The aim is to find, among 11 films with (100) faces that contain iron, one with a maximum atomic spin moment of 3.07 μB, within 0.02 μB. Candidates are calculated one after another with r2SCAN in the unnamed code. The crystal structures were relaxed beforehand with PBE. Known values of the density of states near the Fermi level, from earlier calculations, are listed for each candidate below.

```
candidate       crystal structure                    film  DOS within 0.2 eV of the Fermi level (states/eV per atom)
AlFe6AsN2(100)              I-42m                   5.2 Å                                                      0.655
TiFeB2(100)                Pmn2_1                   9.1 Å                                                      0.491
MnFeCo5(100)                    –  8 Å, Mn at the surface                                                      0.674
MnFe6(100)                   C2/m                  10.1 Å                                                      0.870
Fe2Co5(100)                     –  8 Å, Fe at the surface                                                      0.733
Fe7Ru2C3(100)                   –  8 Å, Ru at the surface                                                      0.614
Fe7Os2C3(100)                   –  8 Å, Os at the surface                                                      0.691
FeNi(100)                    C2/m                   8.3 Å                                                      0.934
Fe7Co2C3(100)                   –  8 Å, Co at the surface                                                      0.586
FeMoAs2(100)               Pmn2_1                  10.0 Å                                                      0.525
FeCo5Ru(100)                    –  8 Å, Ru at the surface                                                      0.785
```

Among films with (100) faces that contain iron, a higher density of states near the Fermi level mostly goes with a larger maximum atomic spin moment, according to earlier results. The search uses this as a guide. FeCo5Ru(100) is calculated first. The result is 2.96 μB. Since the value is too low, MnFe6(100) is chosen next for its higher density of states near the Fermi level, 0.870 states/eV per atom. It gives 3.07 μB. This crystal meets the target, which ends the search after two runs.